At which biaxial strain in the (0001) plane does Zn2NCl (P3m1) have a density of 4.48 g/cm³, within 0.01 g/cm³? The calculations below, done with PET-MAD-S 1.6+D3(BJ) in UPET, answer this. We can only run the calculations at -1, 0, +1 and +2 %.

Starting at 0 % gives 4.63 g/cm³. The value so far is too high. Since stretching a crystal usually lowers its density, the next run was +1 %, which gave 4.56 g/cm³.

The last two runs give a linear estimate of about +2.1 %. The next run is at +2 %, the nearest setting, and gives 4.49 g/cm³. The result is within the tolerance. The search is finished after three runs.